The question is which shear strain between [010] and [100] brings the band gap of SbSI (Pnma) to 1.318 eV within 0.005 eV. It is answered by runs with LDA in CP2K. Runs are possible only at 0, +1.5, +3 and +4.5 %.

A first calculation at 0 % yields 1.417 eV. The first run used an end setting. Its result is too high. So the remaining candidates all lie on one side. The run at +3 % comes next. It yields 1.354 eV. By a straight line through the last two results, the target lies at about +4.7 %. The nearest setting available is +4.5 %. There the result is 1.317 eV. This is within the tolerance. The search ends.